Screening films that contain sulfur by ionisation energy

The task is to find, among 8 films that contain sulfur, one with an ionisation energy of 6.3 eV, to within 0.1 eV. Each candidate needs its own LDA calculation in CP2K. A separate HSE06 relaxation fixed the crystal structures before this step. For each candidate we already know the band gap from previous calculations, as the table shows.

```
candidate           crystal structure   film  band gap (eV)
Cd3Hg2SeS4(100)                 I-4m2  4.2 Å           1.49
AlAgHg2S4(100)                  I-42m  5.8 Å           1.91
Zn3HgS4(11-20)                   P3m1  3.9 Å           2.39
Mg2CdSeS2(010)                 Cmc2_1  7.1 Å           2.35
YS2(010)                         C2/m  6.4 Å           1.42
Zn2Cd3Te3S2(11-20)                R3m  6.4 Å           1.59
Ag2SnSeS2(100)                 Cmc2_1  6.1 Å           1.57
Bi2SO2(100)                      Pnnm  5.7 Å           1.20
```

Among films that contain sulfur, those with a larger band gap mostly have a higher ionisation energy in earlier results, and this guides our choice.

1. Ag2SnSeS2(100) comes first, with an ionisation energy of 5.9 eV.
2. That is too low, so the next candidate has a larger band gap: AlAgHg2S4(100), with 1.91 eV. It gives 6.3 eV.

That matches the target of 6.3 eV, and the search ends after two runs.